This search targets a band gap of 1.759 eV, within 0.100 eV, among 10 crystals that contain gallium. Each candidate is calculated separately with BLYP in Quantum ESPRESSO. The crystal structures were relaxed beforehand with r2SCAN. Known values of mean atomic mass for the candidates are as follows.

```
candidate,mean atomic mass (u)
GaAlN2 (P-4m2),31
Y2ScGaN4 (R-3m),44
Sc3GaO6 (R3),30
AlGaIn4As6 (P3m1),84
GaTlTe2 (I4/mcm),132
AlGaIn4N6 (P3m1),53
AlGa2As3 (P3m1),65
AlGa2Ag3O6 (C2/m),49
GaCd2AgO4 (Aem2),58
AlGa2P3 (P3m1),43
```

Among crystals that contain gallium, previous calculations indicate that those with a higher mean atomic mass tend to have a smaller band gap. The search uses this trend.

1. Starting with AlGaIn4N6, we obtain a band gap of 0.340 eV.
2. This is too low, so a crystal with a lower mean atomic mass follows: Sc3GaO6, with 30 u. It gives 4.332 eV.
3. Linear estimation gives a mean atomic mass of about 45 u for the target. Among the candidates left, Y2ScGaN4 lies nearest at 44 u, and its result is 0.726 eV.
4. Drawing a straight line through the last two results suggests a mean atomic mass near 40 u. The nearest remaining candidate is AlGa2P3 (43 u), giving 1.791 eV.

After four runs, this crystal is identified as the one sought.